Among 8 crystals that contain mercury, a crystal with a longitudinal speed of sound of 3.36 km/s, within 0.02 km/s, was sought. Candidates were calculated one after another with Stillinger-Weber in LAMMPS 22 Jul 2025. For each candidate, the mean nearest-neighbour distance from earlier calculations is collected in the table below.

```
candidate        mean nearest-neighbour distance (Å)
HgCdSe2 (P3m1)                                 2.623
Hg4Te3S (Pmm2)                                 2.668
CdHg3S4 (P-43m)                                2.531
Hg2SeS (Cc)                                    2.562
Cd2Hg5Se7 (R3m)                                2.628
Hg4SeS3 (Cm)                                   2.547
Cd4HgTe5 (P3m1)                                2.803
Cd4HgSe5 (Imm2)                                2.621
```

Earlier results for crystals that contain mercury showed that those with a larger mean nearest-neighbour distance mostly had a lower longitudinal speed of sound, and this guided the choice of candidates.

For the first candidate, Cd2Hg5Se7, the calculation gave a longitudinal speed of sound of 3.29 km/s. Since the result was too low, the next candidate was chosen with a smaller mean nearest-neighbour distance. This was Cd4HgSe5 (2.621 Å), which gave 3.82 km/s. To bring the value down, the search moved to a larger mean nearest-neighbour distance: HgCdSe2, with 2.623 Å, gave 3.49 km/s. The closest value obtained was 3.29 km/s, for Cd2Hg5Se7. The results up to that point, read together with the rule used to choose candidates, indicated that the wanted crystal would have a mean nearest-neighbour distance between 2.623 Å and 2.628 Å. Because no remaining candidate had a mean nearest-neighbour distance within that range, the search was concluded after three runs without a match.